The question addressed is which of 14 crystals that contain sodium has an effective electron mass of 1.26 mₑ, within 0.04 mₑ. The effective electron mass is calculated one candidate at a time with SCAN in VASP 6.6.1. All calculations were performed on structures previously relaxed with PBEsol.

For each candidate, the band gap has been determined in earlier calculations. These values are collected in the table below.

\begin{tabular}{lr}
\hline
candidate & band gap (eV) \\
\hline
CsNaCl2 (Cmcm) & 5.471 \\
NaLiTaNbO6 (R3) & 3.614 \\
NaInO2 (R-3m) & 2.565 \\
NaSr2IO6 (Fm-3m) & 3.181 \\
K2NaGaAs2 (Ibam) & 1.332 \\
Na2AsPH8O10 (Pm) & 4.829 \\
Na3Li3P2 (Pmmm) & 0.875 \\
Na2NbSbO6 (P4/mmm) & 1.478 \\
NaSbTeSe (R3m) & 0.984 \\
NaMnCl3 (R-3) & 3.341 \\
NaTiSnBiO6 (R3) & 2.586 \\
KNaAgI3 (Pmm2) & 2.807 \\
NaLi3Br4 (Pm-3m) & 5.627 \\
NaSr2BrO6 (Fm-3m) & 1.451 \\
\hline
\end{tabular}

Earlier results for crystals that contain sodium show that those with a larger band gap mostly have a larger effective electron mass. This trend is used to guide the choice of candidates.

A first calculation was made for NaSr2BrO6, giving 0.53 mₑ.

To bring the result up, a candidate with a larger band gap is needed. The next calculation is for NaInO2, with a band gap of 2.565 eV, and gives 0.29 mₑ.

Contrary to the rule of thumb, NaInO2 gave a value further from the target, which shows that the band gap does not decide the matter alone. The search was then continued. To bring the result up, a candidate with a larger band gap is needed. The next calculation is for NaLiTaNbO6, with a band gap of 3.614 eV, and gives 1.28 mₑ.

The result matches the target, 1.26 mₑ, and this crystal is accepted. The search is completed after three runs.